The biaxial strain in the (0001) plane at which SiO2 (P3_121) attains a chosen density

Using LAMMPS 22 Jul 2025 with rigid-ion Morse, we looked for the biaxial strain in the (0001) plane at which SiO2 (P3_121) attains a density of 2.46 g/cm³, accepting results within 0.01 g/cm³. Runs are available at 0, +1.2, +2.4 and +3.6 % and at no other settings.

A first run at 0 % returns 2.62 g/cm³. The value so far is too high. Since stretching a crystal usually lowers its density, the next run moved to +2.4 %, which gave 2.51 g/cm³.

A straight line through the last two runs reaches the target at about +3.5 %. The nearest available setting is +3.6 %, which gives 2.46 g/cm³. This is within the tolerance of the target value, so the search ends here after three runs.

We list the complete sequence of runs below, from first to last.

| strain (%) | density (g/cm³) |
|---|---|
| 0 | 2.62 |
| 2.4 | 2.51 |
| 3.6 | 2.46 |